This part looks for the pressure that gives Ti2AlCu (Pmmm) a lattice parameter c of 10.4073 Å, within 0.0200 Å. All runs use r2SCAN in VASP. We can only run the calculation at 0, 4, 8, 12 and 16 GPa.

The starting point is 0 GPa, with a result of 10.6084 Å. So far the result is too high. We know that pressure usually shortens the lattice parameters, and that points the search toward 4 GPa. The run with 4 GPa gave 10.4984 Å. A straight line through the last two runs reaches the target at about 7.3 GPa. The nearest available setting is 8 GPa, which gives 10.4021 Å. With that, the result is within the tolerance and the search is done.